# RbNaTe (half-Heusler): finding the share of Rb replaced by K that gives the wanted band gap

The question is at what share of Rb replaced by K the band gap of RbNaTe (half-Heusler) reaches 2.01 eV, to within 0.01 eV. It is answered by calculations with PBEsol in GPAW. Runs can only be done at 0, 25, 75 and 100 %. Nothing in between is available.

The first run, at 100 %, gives 2.05 eV.

As the opening run used the end-most setting and the result was too high, the search can only go one way from here. 75 % gave 2.01 eV. Inside the tolerance, so no further runs are needed. Two runs in all.